# Selection from crystals that contain lanthanum on the basis of longitudinal speed of sound

Which of 13 crystals that contain lanthanum has a longitudinal speed of sound of 4.700 km/s, within 0.090 km/s? Candidates are calculated one by one, using PET-OMat-S in UPET 0.3.1. For each candidate, the volume per atom from previous calculations is tabulated below.

| candidate | structure | volume per atom (Å³) |
|---|---|---|
| LaSc7 | P-6m2 | 26.09 |
| LaFeRu2O6 | R3 | 11.87 |
| CaLaIn2 | I4/mmm | 30.00 |
| La3InN | Pm-3m | 27.18 |
| SrLaNi2S6 | Fm-3m | 19.00 |
| CsLaS2 | R-3m | 33.08 |
| LaCeAl2Si2 | Imm2 | 22.20 |
| LiLaGeP2 | Pmmm | 19.43 |
| La2V2O7 | Fd-3m | 12.94 |
| LaTlO3 | cubic perovskite | 15.93 |
| LaGdPt2Bi2 | P-4m2 | 27.13 |
| CaLaSn5Pb | Pmm2 | 28.10 |
| La2ScAlO6 | Pm | 15.53 |

In crystals that contain lanthanum, earlier calculations show the longitudinal speed of sound tending to be lower when the volume per atom is larger. Candidates are chosen with this in mind. The first calculation, for SrLaNi2S6, yields 4.603 km/s. The value falls short of the target. We therefore moved to LaTlO3, whose volume per atom is smaller at 15.93 Å³, and obtained 4.674 km/s. That matches the target of 4.700 km/s, so this is the crystal being looked for.